We search 12 films with (11-20) faces for an electron affinity of 3.90 eV, within 0.03 eV, calculating one candidate at a time with PBE+D3(BJ) in SIESTA 5.4.2. A relaxation with PBE preceded these calculations and fixed the structures.

Known from earlier work, the band gap of each candidate is shown below.

| candidate | crystal structure | film | band gap (eV) |
|---|---|---|---|
| In4SbAs3(11-20) | P3m1 | 8.9 Å | 1.02 |
| Cd5Se2S3(11-20) | R3m | 8.5 Å | 1.71 |
| Al3GaAs3P(11-20) | R3m | 6.0 Å | 0.38 |
| AlGaCu2O4(11-20) | P-3m1 | 5.9 Å | 1.07 |
| AlGaPN(11-20) | R3m | 3.5 Å | 2.51 |
| Zn3CdS4(11-20) | P3m1 | 9.8 Å | 2.43 |
| AlIn4As3P2(11-20) | R3m | 8.5 Å | 1.26 |
| Ga2In3As3P2(11-20) | R3m | 8.4 Å | 1.22 |
| LiInTe2(11-20) | P3m1 | 4.6 Å | 2.11 |
| MgZnO2(11-20) | R-3m | 6.1 Å | 0.93 |
| MgHgTeSe(11-20) | R3m | 13.5 Å | 1.21 |
| LaAgO2(11-20) | P6_3/mmc | 9.6 Å | 2.39 |

Earlier results for films with (11-20) faces show that those with a larger band gap mostly have a smaller electron affinity. This guides the choice among the candidates. The first candidate is Ga2In3As3P2(11-20), with an electron affinity of 3.80 eV. To raise the result, we choose AlGaCu2O4(11-20), whose band gap of 1.07 eV is smaller. The calculation gives 3.92 eV. With a value this close to the target of 3.90 eV, this crystal is the answer, found after two runs.